## Searching crystals of space group C2/m that contain oxygen for a given minimum direct gap

Among 12 crystals of space group C2/m that contain oxygen, one is wanted with a minimum direct gap of 2.0 eV, give or take 0.1 eV. The minimum direct gap comes from LDA calculations in SIESTA, run for one candidate at a time. The structures used here come from an earlier relaxation with PBE. The mean atomic mass of each candidate is already known and listed below.

| candidate | mean atomic mass (u) |
|---|---|
| MgZn2SnO4 | 42 |
| GaInO3 | 47 |
| In2O3 | 56 |
| LiNbO3 | 30 |
| AlGaO3 | 29 |
| Al4SiO8 | 20 |
| AlInO3 | 38 |
| NbAlO4 | 31 |
| Hf2In2O7 | 64 |
| CdSiO3 | 38 |
| TaAlO4 | 45 |
| Sc2Si2O7 | 23 |

For crystals of space group C2/m that contain oxygen, earlier results point to a simple pattern: the mean atomic mass and the minimum direct gap tend to move in opposite directions. A higher mean atomic mass mostly means a smaller minimum direct gap, and the choice follows from that. First up is AlGaO3, with a result of 2.9 eV. That is above the target. Next comes CdSiO3, with a higher mean atomic mass of 38 u, and it gives 2.0 eV. So this is the crystal in question, and the search stops after two runs.